A search was made for the biaxial strain in the (001) plane at which the mean nearest-neighbour distance of MgInNi2 (Heusler) equals 2.671 Å to within 0.001 Å, using optB88-vdW as implemented in SIESTA. Only the settings -1.5, -0.75, 0, +0.75 and +1.5 % can be examined, as the runs are restricted to these values.

A first run at +0.75 % produces 2.674 Å. Because stretching a crystal usually moves its atoms apart, a result that is too high points to the side of the range where -0.75 % lies, and the run at that setting gave 2.667 Å. According to a linear estimate from the last two runs, the target lies near +0.11 %. At 0 %, the nearest setting available, the calculation yields 2.671 Å. That result falls within the tolerance, which brought the search to an end.